The aim here is to find the biaxial strain in the (001) plane at which V3Ga (Pm-3n) has a volume per atom of 13.857 Å³ to within 0.030 Å³. We address this with PBE in VASP 6.6.1. Runs are available at -1, 0, +1 and +2 % and at no other settings.

At 0 %, the starting point, the result is 13.710 Å³. The value so far is too low. Since stretching a crystal usually gives it more volume, the next run moved to +1 %, which gave 13.801 Å³. Following a straight line through the two most recent runs, we expect the target around +1.6 %. At +2 %, the nearest available setting, we obtain 13.930 Å³. The search ends without a match. Settings +1 % and +2 % are neighbours, and their results bracket the target of 13.857 Å³ without either falling within the tolerance. The closest is +1 %, with 13.801 Å³. Interpolating linearly between them puts the target at roughly +1.4 %.